### Band gap of SrF2 (fluorite) as a function of thickness of a film with (111) faces

For SrF2 (fluorite), the band gap should be 6.45 eV, within 0.01 eV. Which thickness of a film with (111) faces gives this? PBEsol calculations in VASP 6.6.1 are used to find out. The available settings are 6.6, 10, 13.3 and 16.6 Å, and no others.

We begin at 6.6 Å and get 6.41 eV.
The first run sat at an end of the range. Its value was too low. So only the settings on one side are left. We try 13.3 Å next and get 6.49 eV.
The results at 6.6 Å and 13.3 Å bracket the target. The next run is at 10 Å, which lies in between. It gives 6.45 eV.
This is within the tolerance of the target value. We stop here after three runs.